# Search over pressure for a chosen Fermi velocity of AlNi3 (Cu3Au type)

This entry records a search over pressure for AlNi3 (Cu3Au type). The target is a Fermi velocity of 3.34 ×10⁵ m/s, within 0.01 ×10⁵ m/s, and each run is an r2SCAN calculation in VASP. The crystal structures were relaxed beforehand with PBEsol, not with the method used here. The available runs cover 0, 4, 8, 12 and 16 GPa and nothing in between.

The first run, at 0 GPa, gives 3.19 ×10⁵ m/s. My first run used a setting at one end of the available range, and the value came out too low. That left only the settings on one side. I ran 8 GPa next, and it gave 3.27 ×10⁵ m/s.

A straight line through the last two runs reaches the target at about 15.0 GPa. The nearest setting available is 16 GPa, which gives 3.34 ×10⁵ m/s. This lies close enough to the target of 3.34 ×10⁵ m/s, and I stopped after three runs.